### Target minimum direct gap of Sn3PbO4 (Cm) via control of pressure

Target: minimum direct gap of Sn3PbO4 (Cm) equal to 1.464 eV, tolerance 0.006 eV. Variable: pressure. Method: rev-vdW-DF2. Program: Quantum ESPRESSO 7.5. Runs are available only at the following settings: 0, 0.5, 1 and 2 GPa.

Run 1, at 2 GPa: 1.415 eV. The initial run, at the outermost available setting, gave a value that is too low. One side of the range is left. 1 GPa is tried next and yields 1.464 eV. This is within the tolerance, and the search ends.